**Choice of biaxial strain in the (010) plane for a target band gap in SiGeN2O (Cc)**

For SiGeN2O (Cc) I look for the biaxial strain in the (010) plane that brings the band gap to 4.39 eV within 0.05 eV. The runs are LDA calculations done in CP2K. Before these calculations I relaxed the crystal structures with a different method, PBEsol. I can only run calculations at the following settings: -3, -1.5, 0, +1.5 and +3 %.

A first calculation at 0 % yields 4.01 eV.

The value is below the target. A single run does not tell me the direction, so I try +1.5 % next and get 3.71 eV.

The linear estimate through the last two points is -1.9 %. Taking the nearest available setting, -1.5 %, I obtain 4.25 eV.

The change was in the right direction but too small, so I take -3 % next and obtain 4.40 eV.

This is within the tolerance, so I stop here.